The maximum zone-centre phonon frequency without LO shift of MoSeS (single layer) should come to 428.48 cm⁻¹, within 1.00 cm⁻¹. The question is which biaxial strain in its plane achieves this. Runs with PBEsol in VASP 6.6.1 are used to find out. Only 0, +1.2, +2.4 and +4.8 % can be used. Other settings are not available for runs.

First run: at 0 %, the value is 439.09 cm⁻¹.

No setting lies past the one used first. That first value was too high. The search can therefore move in one direction only. It moves to +1.2 %, which gives 433.69 cm⁻¹.

A straight line through the last two runs reaches the target at about +2.4 %. The nearest available setting is +2.4 %. It gives 428.02 cm⁻¹.

This is within the tolerance. The search ends.